This protocol describes a search for the pressure at which the volume per atom of SiO2 (P6_222) equals 13.2 Å³ within 0.1 Å³. All runs use PET-MAD-S 1.6 in UPET. Each run must use one of the settings 0, 2.5, 5 and 10 GPa. Other settings are not available.

At 0 GPa, the first calculation gives 13.7 Å³. Known from physics: pressure lowers the volume per atom. With the current value too high, the search moves to 5 GPa and obtains 13.2 Å³. The target is reached within the tolerance after two runs, and the search is complete.